Search among crystals that contain indium for a given shear modulus

Sought: a crystal, out of 11 crystals that contain indium, whose shear modulus is within 4.00 GPa of 134.89 GPa. Method: PBE. Program: the unnamed code. One candidate per run. Earlier calculations give the following values of the formation energy for the candidates.

```
candidate,formation energy (eV/atom)
Ga2In3P5 (I-4m2),-0.295
AlGaInAs3 (Imm2),-0.341
AlInO3 (R32),-2.165
Ga2In3N5 (R3m),-0.028
YSc4InN6 (C2),-1.449
Sc4AlInN6 (C2/m),-1.333
AlIn2As2P (Imm2),-0.323
In4Cu (I4/mmm),0.060
Sc4InN5 (I4/mmm),-1.425
Ga3InO6 (R3),-1.705
Li2InPt (F-43m),-0.573
```

Trend for crystals that contain indium from earlier results: higher formation energy, mostly lower shear modulus. The search follows this trend. The search begins with Sc4AlInN6, for which the calculated shear modulus is 127.59 GPa. The value is below the target. The next candidate, Sc4InN5, has a lower formation energy (-1.425 eV/atom) and gives 133.84 GPa. This crystal satisfies the tolerance for the target value 134.89 GPa, which ends the search after two runs.